## Screening crystals of space group I4/m for a desired shear modulus

The aim is to identify which of 9 crystals of space group I4/m has a shear modulus of 27.3 GPa, to within 5.0 GPa. The shear modulus is calculated with PET-OMat-S in UPET, one candidate at a time.

For each candidate, the formation energy has been determined in previous calculations, as summarised in the table below.

| candidate | formation energy (eV/atom) |
|---|---|
| NbAg4 | 0.2849 |
| Sc4InN5 | -1.5030 |
| HfTi4N5 | -1.7782 |
| Pt4W | -0.2974 |
| Sc4AlN5 | -1.7548 |
| Nb5S4 | -0.8782 |
| Li4InH4 | -0.2371 |
| Sc4GaN5 | -1.5497 |
| Tl2Te5 | -0.0535 |

Among crystals of space group I4/m, a higher formation energy has generally been found to accompany a lower shear modulus in earlier results. The selection of candidates is guided accordingly.

The first candidate is Sc4AlN5, with a shear modulus of 146.5 GPa.

This value is too high, so a crystal with a higher formation energy is considered next: Tl2Te5, whose formation energy is -0.0535 eV/atom. It gives 10.5 GPa.

Drawing a straight line through the two most recent results, the target corresponds to a formation energy of roughly -0.2637 eV/atom. Among the candidates left, Li4InH4, with -0.2371 eV/atom, lies closest, and its calculation gives 23.7 GPa.

For Li4InH4, the result of 23.7 GPa meets the target of 27.3 GPa, so the search concludes after three runs.